# A target volume per atom among crystals that contain germanium

Using optB86b-vdW in VASP 6.6.1, we work through 9 crystals that contain germanium, one at a time, in search of a volume per atom of 29.740 Å³ within 0.600 Å³. The table below lists the known mean atomic mass of every candidate.

<table>
<tr><th>candidate</th><th>mean atomic mass (u)</th></tr>
<tr><td>MoSiGe (P3_212)</td><td>66</td></tr>
<tr><td>Si5Ge3 (Pm)</td><td>45</td></tr>
<tr><td>VGe2Pb (P4/mmm)</td><td>101</td></tr>
<tr><td>Ge2As2O (Cmc2_1)</td><td>62</td></tr>
<tr><td>GeSb2Te2Se2 (I-4m2)</td><td>104</td></tr>
<tr><td>SiGe2 (P-3m1)</td><td>58</td></tr>
<tr><td>Si2GeSnN4 (I-4)</td><td>38</td></tr>
<tr><td>GeSb2Te4 (R3m)</td><td>118</td></tr>
<tr><td>SiGe (wurtzite)</td><td>50</td></tr>
</table>

Earlier results establish a rule that holds for crystals that contain germanium: the mean atomic mass and the volume per atom mostly rise together. This rule steers the search.

Our first calculation, for Si2GeSnN4, gives a volume per atom of 12.730 Å³. Since the result is too low, the next candidate has a higher mean atomic mass. We choose GeSb2Te4 (118 u) and obtain 31.591 Å³. Drawing a straight line through the two latest results, we expect the target at a mean atomic mass of about 110 u. We take GeSb2Te2Se2, at 104 u the closest left, and obtain 29.538 Å³. The result matches the target within the tolerance, which identifies this crystal as the one sought.